The task is to find which of 8 crystals that contain indium has an effective electron mass of 0.266 mₑ, within 0.008 mₑ. We calculate the effective electron mass one candidate at a time with rSCAN in GPAW. These calculations use structures previously relaxed with PBE.

The following table gives the band gap of the candidates, taken from earlier calculations.

```
candidate   structure  band gap (eV)
Mg2In2O5     P6_3/mmc          1.863
InBN2            P3m1          1.031
AlGaInN3         P3m1          1.114
Al2InBN4           Pm          2.412
Zn2In2O5     P6_3/mmc          1.146
AlGaInP3         Imm2          1.764
AlIn2As2P          Cm          0.885
AlGa4InAs6       C222          0.692
```

Earlier results for crystals that contain indium show that a larger band gap mostly goes with a larger effective electron mass. This guides the choice of the next candidate. The first candidate is InBN2, with an effective electron mass of 0.181 mₑ. The result falls short of the target. We move to a larger band gap and take AlGaInP3 (1.764 eV), which yields 0.169 mₑ. Contrary to the guiding rule, AlGaInP3 lands further from the target. The band gap does not decide the outcome alone, and we go on. To raise the value, we pick a crystal with a larger band gap, Al2InBN4 at 2.412 eV. It gives 0.284 mₑ. The result exceeds the target. We move to a smaller band gap and take Mg2In2O5 (1.863 eV), which yields 0.267 mₑ. That value meets the target, which identifies this crystal and ends the search.